## Dependence of the minimum direct gap of ScInO3 (R32) on biaxial strain in the (0001) plane

At which biaxial strain in the (0001) plane does the minimum direct gap of ScInO3 (R32) equal 3.57 eV, within 0.03 eV? The question is answered by r2SCAN calculations in GPAW. The setting can take only the values -1, 0, +1 and +2 %, and no others are available for calculation.

The first run, at 0 %, gives 3.74 eV. The result exceeds the target, but one run does not indicate the direction of change. A second run at +1 % gives 3.57 eV. This satisfies the tolerance. In total the search comprised two runs.